## Finding the strain along [100] under uniaxial stress that sets the uniaxial stress of CuAuSn8 (C222)

Which strain along [100] under uniaxial stress brings the uniaxial stress of CuAuSn8 (C222) to -1.15 GPa? We accept results within 0.10 GPa. Each run is done with the unnamed code at the PBEsol level. Runs are only possible at -2, -1, +1 and +2 %.

Run 1 is at +1 % and gives 0.62 GPa. The last result is too high. The relevant physics is that more stretching needs more tensile stress. -1 % lies on the side this suggests. Its result is -0.54 GPa. A linear estimate from the last two points puts the target near -2.1 %. We run -2 %, the closest setting. It gives -1.17 GPa. That is close enough to -1.15 GPa. We stop after three runs.

Here is the full list of runs. The order is the order in which they were made.

| strain (%) | uniaxial stress (GPa) |
|---|---|
| 1 | 0.62 |
| -1 | -0.54 |
| -2 | -1.17 |